Question: what share of Ge replaced by Sn gives WSiGe (Cmmm) a lattice parameter b of 7.9916 Å, within 0.0070 Å? Runs at several settings with LDA in the unnamed code answer it. The calculations are limited to 0, 8.33, 12.5 and 25 %, and no other settings are possible.

Run 1 is at 12.5 %. It gives 8.0162 Å. This is too high, and one run does not show which way to go, so a second run is made at 25 %. It gives 8.0842 Å. The linear estimate from the last two runs is about 8.0 %. The nearest setting that can be used is 8.33 %. It gives 7.9916 Å. The result falls within the tolerance. No further runs are needed.